Adjusting the biaxial strain in the (001) plane to reach a target minimum direct gap in Al2GaAs2P (I-4m2)

Our goal is a minimum direct gap of 1.574 eV for Al2GaAs2P (I-4m2), within 0.020 eV, and the setting we can change is the biaxial strain in the (001) plane. We find it by running r2SCAN calculations in VASP. The settings available to us are limited to 0, +1, +2 and +3 %, so the search has to stay within these values.

As a starting point we choose +1 %, and the calculation gives 1.737 eV. The value is above the target. With only one result, we do not yet know which direction lowers it, so we try 0 % next and get 1.816 eV. The last two runs define a straight line, and that line reaches the target near +3.1 %. The closest setting on offer is +3 %. It gives 1.432 eV. A straight line through the last two runs reaches the target at about +1.9 %. The nearest setting available is +2 %, and it gives 1.584 eV. That result lies within the tolerance, and we can stop here. The search took four runs.

To keep track of the steps, all runs are collected here in the order they were carried out.

| strain (%) | minimum direct gap (eV) |
|---|---|
| 1 | 1.737 |
| 0 | 1.816 |
| 3 | 1.432 |
| 2 | 1.584 |